Selecting among lead-doped crystals that contain platinum by substitution energy

Among 13 lead-doped crystals that contain platinum, one with a substitution energy of 2.949 eV, within 0.100 eV, is wanted. Calculations with r2SCAN in the unnamed code treat one candidate at a time.

The change in volume per atom of each candidate has been calculated before. The table that follows reports these results.

| candidate | crystal structure | defect | change in volume (%) |
|---|---|---|---|
| InPt7 | Fm-3m | Pb-doped, cell of 32 atoms | 0.80 |
| PtIrMo6 | Pm-3 | Pb-doped, cell of 32 atoms | 1.34 |
| In2Pt | antifluorite | Pb-doped, cell of 24 atoms | 1.00 |
| Ti2Al2Cu2PtIr | P-4m2 | Pb-doped, cell of 32 atoms | 2.19 |
| PtN2 | Pa-3 | Pb-doped, cell of 48 atoms | 2.10 |
| GaPt5P | P4/mmm | Pb-doped, cell of 28 atoms | 2.24 |
| Ni2Pt2SiGe3 | Pm | Pb-doped, cell of 32 atoms | 3.91 |
| MgPt5P | P4/mmm | Pb-doped, cell of 28 atoms | 1.88 |
| Zn3Al2Pt3 | Pm | Pb-doped, cell of 32 atoms | 4.50 |
| AlPt3 | Cu3Au type | Pb-doped, cell of 32 atoms | 2.14 |
| Pt2WMo | Pmm2 | Pb-doped, cell of 32 atoms | 1.55 |
| PtSn2 | fluorite | Pb-doped, cell of 24 atoms | 0.79 |
| Pt2Bi3Sb | R-3 | Pb-doped, cell of 24 atoms | 0.74 |

In earlier results for lead-doped crystals that contain platinum, the change in volume per atom and the substitution energy mostly rise together, so a larger change in volume per atom points to a higher substitution energy. This rule informs the choice.

Starting with Pb-doped Pt2WMo, we obtain 2.427 eV. Since the value is too low, the next candidate should have a larger change in volume per atom. For Pb-doped PtN2 (2.10 %), the result is 2.943 eV. This meets the target of 2.949 eV within the tolerance. The crystal sought has been found after two runs.